Question: at which biaxial strain in the (001) plane does the volume per atom of SrCa3Zn2N4 (Amm2) come to 16.706 Å³, within 0.030 Å³? I answer it with PBEsol calculations in VASP. I can only run the calculation at -0.75, 0, +0.75 and +1.5 %.

Starting point 0 %. Result: 16.511 Å³. The value so far is too low. Since stretching a crystal usually gives it more volume, I moved to +0.75 %, which gave 16.709 Å³. That meets the target of 16.706 Å³, and I end the search.